Which of 10 crystals with the rock-salt structure has a lattice parameter a of 5.6602 Å, within 0.0800 Å? The lattice parameter a is calculated with PBEsol+D3(BJ) in VASP, one candidate at a time.

For each candidate, the mean atomic mass is available in advance, as shown here.

```
candidate  mean atomic mass (u)
CoO                        37.5
EuS                        92.0
HfN                        96.2
TlS                       118.2
LiCl                       21.2
VH                         26.0
InTe                      121.2
NaI                        74.9
SnSe                       98.8
HfB                        94.7
```

Among crystals with the rock-salt structure, previous calculations indicate that a higher mean atomic mass usually goes with a larger lattice parameter a. This trend informs which candidate to examine next.

For VH, the first crystal examined, the result is 3.8535 Å. The last result lies below the target, which points to a crystal with a higher mean atomic mass. SnSe, at 98.8 u, produces 5.8737 Å. The target should lie near a mean atomic mass of 91.1 u, by a straight line through the last two results. EuS has 92.0 u, the nearest value left. The calculation gives 5.6346 Å. EuS meets the target with 5.6346 Å, after three runs.